This section determines, by MACE-MPA-0 calculations in MACE 0.3.16, the biaxial strain in the (0001) plane for which the volume per atom of ZnCu (R-3m) is 13.358 Å³, within 0.020 Å³. Runs are restricted to the settings 0, +0.75, +1.5 and +2.25 %.

The first run, at +2.25 %, gives 13.491 Å³. At this stage the result was too high. It is known that stretching a crystal usually gives it more volume. Accordingly, the search moved to +0.75 %, where the calculated value was 13.226 Å³.

A straight line through the last two runs reaches the target at about +1.50 %. The nearest available setting, +1.5 %, gives 13.358 Å³. This satisfies the tolerance. In total the search comprised three runs.